Here's the question: at which biaxial strain in the (001) plane does the maximum atomic spin moment of CrSb2 (Pnn2) reach 3.333 μB, to within 0.009 μB? We answer it with PBE calculations in CP2K 2026.2. Here the choice is fixed in advance: a run is possible at -1.5, -0.75, 0, +0.75 and +1.5 % and at no other setting.

The first run, at 0 %, gives 3.282 μB. Since the value is below the target and one run doesn't show the direction, we add a second run at -1.5 %, which gives 3.194 μB. If the change were linear, the target would be at about +0.87 %. Nearest to that is +0.75 %, and the run there gives 3.328 μB. That is within the tolerance, so we stop.